**Adjustment of the pressure for a chosen lattice parameter c of FeNiPd2 (P2/m)**

At what pressure does the lattice parameter c of FeNiPd2 (P2/m) come to 4.550 Å, within 0.006 Å? Calculations with EAM in LAMMPS 22 Jul 2025 provide the answer. Only a fixed set of settings could be run, namely 0, 4, 8 and 12 GPa.

A first run at 0 GPa resulted in 4.632 Å. The last result was too high, and because pressure usually shortens the lattice parameters, the following run used 4 GPa. It returned 4.595 Å. The last two runs, joined by a straight line, point to about 8.9 GPa. I therefore calculated at 8 GPa and obtained 4.562 Å. The direction was correct, the distance not. At 12 GPa, further along, the result was 4.530 Å. The search ended without a match. The target of 4.550 Å falls between the results for the neighbouring settings 8 GPa and 12 GPa, but both lie outside the tolerance. I report 8 GPa as the closest, at 4.562 Å, and linear interpolation places the target near 9.5 GPa.